In this protocol the density of 12 crystals of space group P2/m is calculated one crystal after the other with PBE in VASP 6.6.1 until one of them reaches 5.5 g/cm³ within 0.2 g/cm³.

The table below gives the known mean atomic mass of all candidates.

```
candidate,mean atomic mass (u)
Be2CdO3,29.74
Si,28.09
TiAl5,30.46
Te,127.60
PrBe3Si,39.21
Sb2Se5,91.20
SrAlO4,29.77
In3SbAs2,102.68
Sb5P2,95.82
Al2Cu,39.17
HfSnO4,60.20
La2O,97.94
```

Among crystals of space group P2/m, a higher mean atomic mass has in earlier results mostly gone together with a higher density. The search uses this to decide which candidate to try.

The search starts with HfSnO4, whose density is calculated to be 7.9 g/cm³.

Because the last result is too high, we move to Si, whose mean atomic mass of 28.09 u is lower. The calculation yields 3.1 g/cm³.

The straight line through the last two results hits the target near 44.14 u in mean atomic mass. Of the crystals left, PrBe3Si is nearest, with 39.21 u. It comes out at 3.9 g/cm³.

In total, three runs were carried out, and the search ends without locating the wanted crystal. From the trend in the results and the guiding rule, its mean atomic mass ought to lie between 39.21 u and 60.20 u, but the remaining candidates all fall outside this window. The nearest value found belongs to PrBe3Si and amounts to 3.9 g/cm³.